# The pressure at which ZrSnPb2O6 (Amm2) reaches a target lattice parameter c

Runs with PBEsol in GPAW are used to find the pressure at which ZrSnPb2O6 (Amm2) has a lattice parameter c of 5.7565 Å, to within 0.0080 Å. Calculations are available only at the following settings: 0, 3, 6 and 9 GPa.

The first setting tried is 0 GPa, and the value there is 5.9114 Å. As the result to date is too high, and because pressure usually shortens the lattice parameters, the search moves to 3 GPa. This gives 5.8559 Å. A linear estimate from the last two runs puts the target at about 8.4 GPa. The closest setting available is 9 GPa, and it gives 5.7606 Å. The result agrees with the target of 5.7565 Å within the tolerance, so the search stops here.